The goal is the share of Sn replaced by Pb at which SnSe (rock salt) has a mean nearest-neighbour distance of 2.9759 Å, to within 0.0040 Å. Runs use PBEsol in the unnamed code. Only the settings 0, 25, 50, 75 and 100 % are available for runs.

Starting at 100 %, the result is 3.0514 Å.
50 % is tried next and gives 3.0157 Å. It was the only direction left, because the first run used an extreme setting and its value was too high.
Not far enough yet. Going further, to 0 %, gives 2.9771 Å.
That is close enough to the target of 2.9759 Å, and no further runs are needed.